The question is which of 13 crystals that contain magnesium reaches an elastic constant C44 of 18 GPa within 2 GPa. Calculations with SevenNet-0 in SevenNet 0.13.0 address one candidate at a time.

The mean nearest-neighbour distance of each candidate is known from earlier calculations:

| candidate | structure | mean nearest-neighbour distance (Å) |
|---|---|---|
| Mg4CdS5 | R3m | 2.48 |
| MgTiO3 | R-3 | 1.92 |
| MgZnIn4N4F4 | F-43m | 2.07 |
| MgZn4O5 | I-4m2 | 2.00 |
| MgHg7O8 | P3m1 | 2.21 |
| MgAl2N2F2 | F-43m | 1.98 |
| MgZrNi2Sb2 | R3m | 2.63 |
| Mg2SeS | R-3m | 2.67 |
| Mg2Cd2TeSe3 | P3m1 | 2.65 |
| MgZnSi2O6 | R3 | 1.83 |
| NaMg4Sc | F-43m | 3.16 |
| MgZn2CdO4 | P-42m | 2.04 |
| Mg2GeSnO6 | R3 | 1.98 |

Among crystals that contain magnesium, a larger mean nearest-neighbour distance mostly goes with a lower elastic constant C44, according to earlier results. The search uses this. Candidate 1, MgZnIn4N4F4: elastic constant C44 32 GPa. Too high. Next is Mg4CdS5, with the larger mean nearest-neighbour distance of 2.48 Å, giving 18 GPa. This crystal matches the target of 18 GPa. The search ends after two runs.